We search for the share of Se replaced by S that brings the lattice parameter a of CdSe (zinc blende) to 5.9704 Å. The tolerance is 0.0100 Å. All runs use PBEsol in GPAW. The runs are limited to 0, 25, 50, 75 and 100 %.

The search begins with a run at 50 %, which gives 5.9441 Å.

The value is below the target. The direction is not yet known, so a second run follows at 75 %. It gives 5.8804 Å.

The result moved away from the target. Reversing the direction, we run at 25 % and get 6.0084 Å.

Neither 25 % nor 50 % gives a result within the tolerance. Their results lie on either side of 5.9704 Å. Of the two, 50 % comes closer, with 5.9441 Å. A straight line through both results meets the target at about 40 %.